On the minimum direct gap of crystals that contain indium and the search for a target value

To identify which of 11 crystals that contain indium has a minimum direct gap of 3.608 eV within 0.070 eV, we compute the minimum direct gap of individual candidates sequentially with PBE0@PBE in GPAW. All calculations were performed on structures previously relaxed at the LDA level.

The mean atomic mass of each candidate, already known, is listed below.

```
candidate          mean atomic mass (u)
Al2InP3 (P3m1)                    43.62
InP (wurtzite)                    72.90
GaIn2P3 (Cm)                      65.38
GaIn2N3 (P-3m1)                   56.90
Al2InAs3 (P3m1)                   65.59
In2CdTe4 (I-4)                   121.78
In2O3 (R-3c)                      55.53
In5BN6 (P31m)                     55.75
Al2InBAs4 (Pm)                    59.91
AlIn2SbAs2 (Imm2)                 88.04
Al2InSb3 (P3m1)                   89.01
```

Among crystals that contain indium, previous calculations indicate that a higher mean atomic mass generally accompanies a smaller minimum direct gap, and the selection is made accordingly.

The initial candidate, Al2InBAs4, returns a minimum direct gap of 1.848 eV. This result is too low, so a crystal with a lower mean atomic mass is chosen next: Al2InP3, with a mean atomic mass of 43.62 u. It gives 3.561 eV. This identifies the crystal sought, and no further candidates need to be examined.